This section searches for the strain along [001] under uniaxial stress that gives PdPtSi2 (P2_1/m) a volume per atom of 14.675 Å³, within 0.007 Å³, using PBEsol in VASP. Calculations are available only at the following settings: -1.2, 0, +1.2 and +2.4 %.

At +1.2 %, the first calculation gives 14.774 Å³. The next run uses 0 %. It was chosen because the value so far is too high and because stretching a crystal usually gives it more volume. The result is 14.725 Å³. Drawing a straight line through the last two results, we expect the target near -1.2 %. We run the closest available setting, -1.2 %, and get 14.678 Å³. Since this is close enough to 14.675 Å³, within the tolerance, no further runs are needed. The search took three runs in total.